Which biaxial strain in the (110) plane gives SiGe (zinc blende) the density we want?

We want to know at which biaxial strain in the (110) plane the density of SiGe (zinc blende) comes to 3.93 g/cm³, allowing 0.01 g/cm³ either way. PBEsol calculations in VASP 6.6.1 will tell us. Keep in mind that runs exist for -1, 0, +1 and +2 % only.

Starting at +2 %, we obtain 3.82 g/cm³.

So far the value is too low. Since stretching a crystal usually lowers its density, the next run uses 0 %, which gives 3.94 g/cm³.

This is within the tolerance, so the search ends here.

By interpolation, the setting for exactly 3.93 g/cm³ is about +0.17 %.